Locating a crystal with a given mean nearest-neighbour distance among crystals of four elements

The task is to find, among 10 crystals of four elements, one with a mean nearest-neighbour distance of 1.985 Å within 0.030 Å. Candidates are calculated one after another using PBEsol in VASP.

Each candidate is listed below together with its mean atomic mass, which is known in advance.

<table>
<tr><th>candidate</th><th>structure</th><th>mean atomic mass (u)</th></tr>
<tr><td>Y4Hf3TiO14</td><td>R-3m</td><td>52.9</td></tr>
<tr><td>BiSbTe2Se</td><td>C2</td><td>133.0</td></tr>
<tr><td>LiPb2BiO6</td><td>R3</td><td>72.6</td></tr>
<tr><td>Zr3Hf3AlPb</td><td>R-3</td><td>130.4</td></tr>
<tr><td>Ag6BiPS6</td><td>R3</td><td>77.1</td></tr>
<tr><td>ZrHf2B2C</td><td>P3m1</td><td>80.3</td></tr>
<tr><td>HfTi2WO8</td><td>Cmm2</td><td>48.8</td></tr>
<tr><td>Li2NbAuO4</td><td>P-6m2</td><td>46.0</td></tr>
<tr><td>BaCaTa2O6</td><td>P4/mmm</td><td>63.5</td></tr>
<tr><td>Ca2MgCuPd</td><td>Imm2</td><td>54.9</td></tr>
</table>

To guide the choice, we rely on earlier results for crystals of four elements: where the mean atomic mass is higher, the mean nearest-neighbour distance is mostly larger as well. For Ca2MgCuPd, the first candidate, the calculated mean nearest-neighbour distance is 2.793 Å. This is too high, so the next candidate should have a lower mean atomic mass: HfTi2WO8, with 48.8 u. It gives 1.966 Å. This is the crystal we were looking for, so the search stops here.